The task is set for GeS2 (single layer). At which biaxial strain in its plane does its electron affinity come to 4.294 eV, within 0.020 eV? Calculations with PBE in CP2K are used to answer this. No settings other than -0.8, 0, +0.8 and +1.6 % can be used for the runs.

The search is started at +0.8 %. The result is 4.517 eV.

This result is too high. To find the direction, a second run is needed. At 0 %, it gives 4.400 eV.

A straight line through the last two results points to about −0.72 %. The closest available setting, −0.8 %, gives 4.281 eV.

The result is close enough to 4.294 eV, and the search is complete.